We search 12 crystals of four elements for a minimum direct gap of 0.73 eV, within 0.09 eV, and calculate the minimum direct gap for one candidate at a time with optB88-vdW in SIESTA. We first relax all structures with rev-vdW-DF2 and then carry out the calculations on them.

The following table gives the mean atomic mass for each candidate, which is known before the search.

```
candidate	structure	mean atomic mass (u)
BiSbTe2S	Cm	123.6
ScGe2SbS5	P3m1	52.5
GeBiSbTe4	R3m	130.5
BiSb3Te4Se2	R3m	124.3
Ga2InBN4	P3m1	40.1
BiAs3Te4Se2	R3m	110.2
AlGa2BN4	P3m1	29.2
SnPbCl2O2	Pc	71.5
Sc3BiTe4Se2	R3m	101.2
WMo3Te2Se6	P3m1	100.1
MgCdSn2O4	P4mm	54.8
W3MoSe3S5	P3m1	87.1
```

To choose the next candidate, I rely on earlier results for crystals of four elements: those with a higher mean atomic mass mostly have a smaller minimum direct gap.

The first candidate is AlGa2BN4, and its minimum direct gap is 2.69 eV. With the result above the target, we turn to a higher mean atomic mass. The candidate BiAs3Te4Se2 has a mean atomic mass of 110.2 u and gives 0.19 eV. We fit a straight line to the last two results and obtain a mean atomic mass of about 92.7 u for the target. The closest remaining candidate, W3MoSe3S5 with 87.1 u, gives 1.27 eV. Drawing a straight line through the last two points, we find the target at a mean atomic mass of roughly 98.7 u. We choose WMo3Te2Se6, whose mean atomic mass of 100.1 u lies closest, and obtain 0.97 eV. A straight line through the last two results places the target at a mean atomic mass of about 110.5 u. Of the remaining candidates, Sc3BiTe4Se2 comes closest (101.2 u), and it gives 0.69 eV. The search stops here, after five runs, because this crystal meets the target closely enough.